To find out at which isotropic strain the band gap of AgCl (CsCl type) equals 1.33 eV within 0.02 eV, a series of r2SCAN runs was made in the unnamed code. Keep in mind that results exist only at -4.08, -1.88, 0, +2.25 and +5.82 %.

Starting at +2.25 %, we get 1.19 eV. The target is higher than that, but one point isn't enough to know which way to go. A run at -1.88 % gives 1.28 eV. Drawing a straight line through the last two results puts the target near -4.2 %. The nearest setting we can use is -4.08 %, with a result of 1.36 eV. No setting hits the target of 1.33 eV. The results for -4.08 % and -1.88 %, which are neighbours, lie on either side of it, but neither is within the tolerance. The closer of the two is -4.08 %, with 1.36 eV. A straight line between the two results reaches the target at about -3.3 %.